Calculations with PBEsol in GPAW are used to identify the biaxial strain in its plane that brings the minimum direct gap of GeBi2Te4 (single layer) to 0.722 eV, within 0.010 eV. Results can be obtained at -1, 0, +1 and +2 %, and at no other settings.

The search begins at 0 %, where the result is 0.674 eV.

As the value is too low and the direction of change is not yet known, a second run at -1 % is performed, with a result of 0.725 eV.

The value falls within the accepted tolerance, which brings the search to an end after two runs.